# Minimum optical phonon frequency of LiGaMo2O8 (P-1) as a function of biaxial strain in the (010) plane

At which biaxial strain in the (010) plane does the minimum optical phonon frequency of LiGaMo2O8 (P-1) reach 82.0 cm⁻¹, within 0.6 cm⁻¹? Calculations with PBEsol in the unnamed plane-wave code answer this. The available settings are -3.6, -2.4, -1.2 and 0 %, and no others.

The first run is at 0 %. It gives 73.9 cm⁻¹.

The first value was too low, and it came from an end setting. Only one direction is open. The next run uses -2.4 % and gives 82.3 cm⁻¹.

This meets the target 82.0 cm⁻¹. No further runs are needed.

Between the runs, the value would be exactly 82.0 cm⁻¹ at about -2.31 %.